### Mean nearest-neighbour distance of PbCl2 (Pnma) as a function of biaxial strain in the (001) plane

For PbCl2 (Pnma), the biaxial strain in the (001) plane is sought at which the mean nearest-neighbour distance equals 2.8502 Å to within 0.0020 Å. The runs are done with PBEsol in VASP 6.6.1. Runs are available only at 0, +1.5, +3 and +4.5 %.

At +3 %, the first result is 2.8259 Å. With the result too low and only one run so far, a second is made at +4.5 %: 2.8188 Å. The direction was wrong. On the other side, at +1.5 %, the result is 2.8365 Å. A linear estimate from the last two results puts the target near -0.8 %. The closest setting is 0 %, which gives 2.8488 Å. This is within the tolerance. The search ends after four runs.